A search was made for the biaxial strain in the (0001) plane that brought the mean nearest-neighbour distance of AlGaIn2Sb4 (P3m1) to 2.721 Å, within 0.002 Å, using calculations with PET-MAD-S 1.6 in UPET. The calculations were restricted to -2.4, -1.2, 0, +1.2 and +2.4 %, and no other settings were available.

At -2.4 %, the initial calculation yielded 2.700 Å. The current value was too low, and because stretching a crystal usually moves its atoms apart, the search turned to the side this implied. At -1.2 % the result was 2.711 Å. A linear estimate put the target at approximately -0.1 %. The closest setting that could be used was 0 %, where the result was 2.721 Å. As this was within the tolerance, the search stopped at that point.

Every run mentioned above appears in the following table, arranged in the order of execution.

```
strain (%)	mean nearest-neighbour distance (Å)
-2.4	2.700
-1.2	2.711
0	2.721
```